In this exercise we ask at which pressure the density of Cu3Au (Cu3Au type) reaches 13.26 g/cm³, within 0.05 g/cm³. We answer it with EAM calculations in LAMMPS. Keep in mind that results can be obtained for 0, 5, 10, 15 and 20 GPa only, so those are the settings we can check.

The first run, at 10 GPa, gives 12.86 g/cm³. The value so far is too low. Since pressure raises the density, the next setting should be 15 GPa. It gives 13.07 g/cm³. Using a linear estimate through the last two points gives about 19.5 GPa. The nearest setting is 20 GPa, and there the value is 13.26 g/cm³. This is within the tolerance, so the search ends here.

The runs described above are summarised below, from first to last.

<table>
<tr><th>pressure (GPa)</th><th>density (g/cm³)</th></tr>
<tr><td>10</td><td>12.86</td></tr>
<tr><td>15</td><td>13.07</td></tr>
<tr><td>20</td><td>13.26</td></tr>
</table>